# Screening crystals with the rock-salt structure for a wanted maximum zone-centre phonon frequency without LO shift

Goal: a maximum zone-centre phonon frequency without LO shift of 68 cm⁻¹ ± 7 cm⁻¹ among 16 crystals with the rock-salt structure. Candidates are calculated one by one (PET-OMat-S, UPET). From earlier calculations, the candidates have the following volumes per atom.

\begin{tabular}{lr}
\hline
candidate & volume per atom (Å³) \\
\hline
BaTe & 44.56 \\
NaBr & 27.50 \\
PbBi & 34.51 \\
ZrN & 12.13 \\
InTe & 31.15 \\
CaSe & 26.57 \\
ZrS & 17.86 \\
LuN & 13.43 \\
GdN & 15.53 \\
SrS & 27.85 \\
KF & 19.92 \\
SnC & 13.72 \\
MgSn & 26.96 \\
ScSb & 25.59 \\
NaCl & 23.09 \\
NaF & 12.93 \\
\hline
\end{tabular}

Earlier results for crystals with the rock-salt structure show that those with a larger volume per atom mostly have a lower maximum zone-centre phonon frequency without LO shift. This guides the choice. NaF comes first and yields 226 cm⁻¹. The result is too high. SrS, with the larger volume per atom of 27.85 Å³, follows and gives 172 cm⁻¹. Above the target, so a larger volume per atom is needed: PbBi, at 34.51 Å³, gives 59 cm⁻¹. A linear estimate places the target near a volume per atom of 33.98 Å³. Of the remaining candidates, InTe (31.15 Å³) is closest and yields 67 cm⁻¹. This is the crystal sought. The search took four runs.